### Screening crystals that contain copper by Fermi velocity

Among 12 crystals that contain copper, which one has a Fermi velocity of 10.7 ×10⁵ m/s (within 0.4 ×10⁵ m/s)? We compute candidates singly with SCAN in GPAW. We take the crystal structures from an earlier relaxation with r2SCAN. For each candidate, the mean atomic mass is already known:

| candidate | mean atomic mass (u) |
|---|---|
| MgCuPI (Pmm2) | 61.4 |
| CuSe (rock salt) | 71.3 |
| CuRuMo2 (P4mm) | 89.1 |
| TiCu (P4/nmm) | 55.7 |
| TiCu (WC type) | 55.7 |
| CuPtMo2 (P4mm) | 112.6 |
| LaCu2 (P6/mmm) | 88.7 |
| AlCu3 (Fm-3m) | 54.4 |
| Cu2AgSn (Heusler) | 88.4 |
| AlCu (R-3m) | 45.3 |
| Al2Cu (I4/mmm) | 39.2 |
| TiTaCuRu (P4mm) | 98.4 |

Earlier results on crystals that contain copper guide the search. In that group, crystals whose mean atomic mass is higher mostly have a lower Fermi velocity.

First we compute MgCuPI and find a Fermi velocity of 3.3 ×10⁵ m/s. Too low, so we turn to a lower mean atomic mass and pick Al2Cu (39.2 u). The result is 11.7 ×10⁵ m/s. A straight line through the last two results places the target at a mean atomic mass of about 41.8 u. Among the remaining candidates, AlCu comes nearest, with 45.3 u, and gives 9.0 ×10⁵ m/s. We now compare the remaining candidates with the range that the search rule and the results define: a mean atomic mass between 39.2 u and 45.3 u. None of them lies inside it, and the search closes here. The nearest value so far is 11.7 ×10⁵ m/s, for Al2Cu.